**Finding the share of S replaced by Se that gives LuS (rock salt) the wanted mean nearest-neighbour distance**

For LuS (rock salt), we search for the share of S replaced by Se that gives a mean nearest-neighbour distance of 2.7136 Å within 0.0060 Å, calculating each setting with r2SCAN in the unnamed code. Keep in mind that calculations are available only at 0, 25, 50, 75 and 100 %, so the answer has to be one of these settings.

The calculation at 100 % comes out at 2.8028 Å. Result of the first run, at an extreme setting: too high. Settings on one side are therefore excluded, and 75 % is run next. It gives 2.7742 Å.

Drawing a straight line through the last two results, we expect the target at about 22 %. The nearest setting we can use is 25 %, and it gives 2.7132 Å. That is within the tolerance, which ends the search after three runs.